The strain along [111] under uniaxial stress is sought at which the volume per atom of HfN (rock salt) comes to 11.547 Å³, within 0.008 Å³. The volume per atom is calculated with PBEsol in GPAW. The admissible settings are -1.2, 0, +1.2 and +2.4 %, and no others.

Starting at 0 %: 11.442 Å³. Result so far: too low. Known relation: stretching a crystal usually gives it more volume. Next setting accordingly: +2.4 %. Value: 11.547 Å³. The target is 11.547 Å³, and this result is within the tolerance. Total: two runs.